Here, SevenNet-l3i5 calculations in SevenNet locate the biaxial strain in the (001) plane that gives Ga2CdGeN4 (I-4) an in-plane stress of 1.288 GPa to within 0.300 GPa. Runs are possible at -1.5, -0.75, +0.75 and +1.5 % only.

The first run, at +1.5 %, gives 2.841 GPa. The value so far is too high. Since more stretching needs more tensile stress, the search moves to -0.75 %, which gives -1.521 GPa. A straight line through the two latest results meets the target near +0.70 %. The closest available setting is +0.75 %, which gives 1.458 GPa. With this result inside the tolerance, the search concludes after three runs.

For reference, the table lists each run in the order in which it was performed.

```json
[
  {"strain (%)": 1.5, "in-plane stress (GPa)": 2.841},
  {"strain (%)": -0.75, "in-plane stress (GPa)": -1.521},
  {"strain (%)": 0.75, "in-plane stress (GPa)": 1.458}
]
```